The task is to find the strain along [0001] under uniaxial stress at which HfSiC2 (R3m) has a mean nearest-neighbour distance of 1.958 Å, to within 0.001 Å, using calculations with PBEsol in Quantum ESPRESSO. Keep in mind that runs are available only at -2, -1, 0, +1 and +2 %, so the answer has to be one of these values.

At +1 %, where we start, the calculation gives 1.971 Å. Since the value is too high and stretching a crystal usually moves its atoms apart, there is no need to test settings on the other side. The next run, at 0 %, produces 1.965 Å. A linear estimate from the last two runs puts the target at roughly -1.2 %. The nearest setting available is -1 %, which gives 1.959 Å. This meets the target of 1.958 Å within the tolerance, and the search is complete.